This search looked for a crystal among 13 indium-doped crystals that contain oxygen whose change in volume per atom was 1.68 % to within 0.20 %. Each candidate was calculated separately with PET-OMat-S in UPET 0.3.1. The following values of distance to the site's neighbours, one per candidate, came from earlier calculations.

| candidate | crystal structure | defect | mean distance to neighbours (Å) |
|---|---|---|---|
| Zn3CdO4 | Cm | In-doped, cell of 32 atoms | 2.12 |
| Ba2ZrSnO6 | P4/mmm | In-doped, cell of 40 atoms | 2.17 |
| Th2SiGeO8 | I-4m2 | In-doped, cell of 48 atoms | 2.03 |
| SiGeN2O | P2_1 | In-doped, cell of 30 atoms | 2.08 |
| CdSnO3 | R-3 | In-doped, cell of 40 atoms | 2.20 |
| Si2GeO6 | C2 | In-doped, cell of 36 atoms | 2.02 |
| MgTiB2O6 | R-3 | In-doped, cell of 40 atoms | 2.19 |
| GeO2 | P4_2/mnm | In-doped, cell of 24 atoms | 2.10 |
| MgCdSn2O6 | R3 | In-doped, cell of 40 atoms | 2.26 |
| ZnO | zinc blende | In-doped, cell of 32 atoms | 2.12 |
| Hf2SiSnO8 | I-4m2 | In-doped, cell of 48 atoms | 2.02 |
| Al2CdSO3 | R-3m | In-doped, cell of 28 atoms | 2.25 |
| Mg2ZnO3 | Immm | In-doped, cell of 30 atoms | 2.25 |

In earlier results for indium-doped crystals that contain oxygen, a smaller change in volume per atom was mostly found where the distance to the site's neighbours was larger. This trend guided the search. The search began with In-doped Al2CdSO3, whose change in volume per atom came out as 0.49 %. Being too low, the value called for a crystal with a smaller distance to the site's neighbours. In-doped MgTiB2O6, at 2.19 Å, was chosen and gave 1.75 %. With a result within the tolerance around the target of 1.68 %, this crystal was taken as the match after two runs.